Control of the mean nearest-neighbour distance of HfSiGe4N8 (R3m) through the biaxial strain in the (10-10) plane

At which biaxial strain in the (10-10) plane does the mean nearest-neighbour distance of HfSiGe4N8 (R3m) come to 1.942 Å, within 0.001 Å? We answered this with r2SCAN calculations in VASP. Only -1.6, -0.8, 0, +0.8 and +1.6 % are available as settings for the runs.

We started at −1.6 %. This gives 1.915 Å. It is known that stretching a crystal usually moves its atoms apart. The result so far was too low, so the next setting was −0.8 %. This gave 1.922 Å. The linear estimate is +1.49 %. The nearest setting we can use is +1.6 %. It gives 1.942 Å. The target was 1.942 Å, and this result is within the tolerance. The search ended after three runs.

All runs described above are collected in the following table, in order.

| strain (%) | mean nearest-neighbour distance (Å) |
|---|---|
| −1.6 | 1.915 |
| −0.8 | 1.922 |
| 1.6 | 1.942 |